## Finding a crystal with a specified electron affinity among films that contain phosphorus

Which of 14 films that contain phosphorus reaches an electron affinity of 4.250 eV, within 0.060 eV? We answer by computing candidates in turn with HSE03 in VASP. The crystal structures were relaxed beforehand with PBE.

The table gives the band gap of the candidates, taken from earlier calculations.

```
candidate          crystal structure                    film  band gap (eV)
ZnGeP2(110)                    I-42d                   5.8 Å           0.74
Al2In2SbP3(11-20)                  –  8 Å, Sb at the surface           1.80
ZnSnAsP(010)                      Cc                   8.2 Å           1.07
InP(10-10)                  wurtzite                  10.9 Å           1.51
Al2In2AsP3(11-20)                  –  8 Å, As at the surface           1.93
Al2AsP(11-20)                    R3m                   6.0 Å           0.81
Al2In2P3N(11-20)                   –   8 Å, N at the surface           1.38
Al5As3P2(11-20)                  R3m                   8.0 Å           1.75
Ga2SbP(110)                   Pmn2_1                  10.7 Å           1.35
Al5As2P3(11-20)                  R3m                   7.9 Å           1.79
AlGa2SbP2(11-20)                P3m1                   4.1 Å           2.27
Na3P(0001)                  P6_3/mmc                   8.8 Å           0.87
In3AsP2(100)                   I-4m2                   6.4 Å           1.02
In2PN(11-20)                    P3m1                   9.7 Å           0.57
```

In earlier results for films that contain phosphorus, a larger band gap usually accompanies a smaller electron affinity. Candidates are chosen with this in mind.

Our first candidate, In3AsP2(100), yields 4.338 eV.

The value lies above the target, so we move to a larger band gap. ZnSnAsP(010) has 1.07 eV and gives 4.270 eV.

With this result inside the tolerance, the search identifies this crystal and stops.